At what biaxial strain in the (110) plane does the volume per atom of TiAl8NiCu2 (P422) reach 15.17 Å³, within 0.03 Å³? Calculations with PBEsol in VASP are used to answer this. Calculations are available only at -2.4, -1.2, 0, +1.2 and +2.4 %.

The first run, at 0 %, gives 15.10 Å³. It is known that stretching a crystal usually gives it more volume. With the value so far too low, the search moves to +2.4 %, which yields 15.45 Å³.

The runs at 0 % and +2.4 % lie on either side of the target. At +1.2 %, between them, the value is 15.26 Å³. The search ends without a match. Settings 0 % and +1.2 % are neighbours and bracket 15.17 Å³, yet both results fall outside the tolerance. The nearest result is 15.10 Å³, from 0 %, and a straight line between the two gives the target at roughly +0.5 %.

All runs from this section are summarized below in chronological order.

| strain (%) | volume per atom (Å³) |
|---|---|
| 0 | 15.10 |
| 2.4 | 15.45 |
| 1.2 | 15.26 |